At which shear strain between [001] and [010] does the band gap of Ga2In4As3P3 (Cm) reach 0.28 eV, within 0.01 eV? Calculations with AM05 in SIESTA 5.4.2 are used to answer this question. All structures entered the calculations already relaxed, the relaxation having been done with r2SCAN. Within this study, a crystal can be computed at 0, +1.8, +3.6 and +5.4 % only.

At +3.6 %, the starting point, the calculation returns 0.23 eV.

Because the value is below the target and its trend is not yet known, the next run is placed at +5.4 %. It gives 0.18 eV.

The two latest results, joined by a straight line, suggest about +1.8 %. At +1.8 %, the closest available value, the calculation gives 0.26 eV.

The change was in the right sense but too small, and the search proceeds further, to 0 %, where the result is 0.28 eV.

With this result inside the tolerance, the search is complete after four runs.